The goal is a volume per atom of 11.059 Å³ for Ta2Nb3N5 (P-6m2), within 0.040 Å³. We vary the biaxial strain in the (0001) plane and calculate with PBEsol in VASP. Calculations are available only at -2.4, -1.2, 0, +1.2 and +2.4 %.

Run one uses 0 % and gives 10.649 Å³.

The current result is too low. It is known that stretching a crystal usually gives it more volume. The search therefore moves to +2.4 %, which gives 11.073 Å³.

This is within the tolerance of the target, so the search stops.

An interpolation between the runs places exactly 11.059 Å³ at about +2.32 %.